For Ta2Nb2VN5 (P-6m2), the biaxial strain in the (0001) plane is varied until the mean nearest-neighbour distance is 2.161 Å within 0.003 Å. Each run is a PBEsol calculation in VASP. Runs are possible only at -3, -1.5, 0, +1.5 and +3 %.

Starting at 0 %: 2.178 Å. Current result too high, and stretching a crystal usually moves its atoms apart, so the search moves to -1.5 %. Result: 2.163 Å. This is within the tolerance, so the search ends.